### Biaxial strain in the (0001) plane as a handle on the minimum direct gap of AlInS3 (R3c)

The question is at which biaxial strain in the (0001) plane the minimum direct gap of AlInS3 (R3c) reaches 1.543 eV, within 0.010 eV. I answered it with PBEsol calculations in VASP. We can only run at -2, -1, 0, +1 and +2 %, which means the closest match among those is the best we can report.

Starting at +1 %, the result is 1.645 eV. That's too high, and from one run there's no telling which way to go, so the second run is at -1 %. It gives 1.792 eV.

Drawing a straight line through the last two results puts the target at roughly +2.4 %. The closest available setting, +2 %, gives 1.548 eV. Good enough, as it's inside the tolerance, and the search ends there.

Here are all the runs described above, in the order I ran them:

```
strain (%)	minimum direct gap (eV)
1	1.645
-1	1.792
2	1.548
```